**Selecting one of the crystals that contain germanium by its band gap**

The aim was to find, among 11 crystals that contain germanium, a crystal whose band gap is 3.3 eV to within 0.1 eV. Each candidate was calculated separately using PBE+D3 in Quantum ESPRESSO 7.5. These values refer to structures relaxed beforehand with PBEsol.

For guidance, the table gives the known mean atomic mass of every candidate.

| candidate | mean atomic mass (u) |
|---|---|
| Mg2GeSnN4 (Pc) | 37 |
| Si2GeN4 (Cc) | 26 |
| CaGe2 (I4/mmm) | 62 |
| Ge2SiN4 (P2_1/m) | 33 |
| Sr6SiGeO2 (Imm2) | 66 |
| Ge3N4 (P6_3/m) | 39 |
| GeSn (zinc blende) | 96 |
| Si4GeC3 (Amm2) | 28 |
| Zn3Al2Ge3N8 (Cmm2) | 36 |
| SiGeO4 (P-42_1m) | 27 |
| In2SiGeO7 (Cm) | 40 |

Among crystals that contain germanium, a higher mean atomic mass has generally gone together with a smaller band gap in earlier results. The selection here is guided accordingly.

Starting with Si4GeC3, the result is 0.0 eV.

That is too low, so the next candidate should have a lower mean atomic mass: Si2GeN4, at 26 u. It gave 3.3 eV.

This crystal is accordingly the one that was being looked for, and no further candidates need to be examined.